Target: a volume per atom of 20.6 Å³, within 0.7 Å³. Candidates: 12 crystals of two elements. Method: LDA in VASP, one candidate per run.

Known beforehand for all candidates is the mean atomic mass, given here:

```
candidate             mean atomic mass (u)
Sr2Pt (antifluorite)                 123.4
SnSe (Pnma)                           98.8
ZnAl2 (CdI2 type)                     39.8
ZrIn (P4/mmm)                        103.0
La2O3 (P6/mmm)                        65.2
Mg2C (antifluorite)                   20.2
AlN (P6_3/mmc)                        20.5
In3As (Cu3Au type)                   104.8
KI (zinc blende)                      83.0
AuSb3 (Im-3m)                        140.6
PdSn4 (Ccce)                         116.3
Mo3Se4 (R-3)                          86.2
```

The choice of the next candidate follows a trend from earlier results for crystals of two elements: where the mean atomic mass is higher, the volume per atom is mostly larger as well.

1. The search starts with Sr2Pt, which gives 30.8 Å³.
2. Too high. A crystal with a lower mean atomic mass is chosen, Mo3Se4 (86.2 u), and gives 20.2 Å³.

With this result inside the tolerance, the crystal is identified and the search is complete after two runs.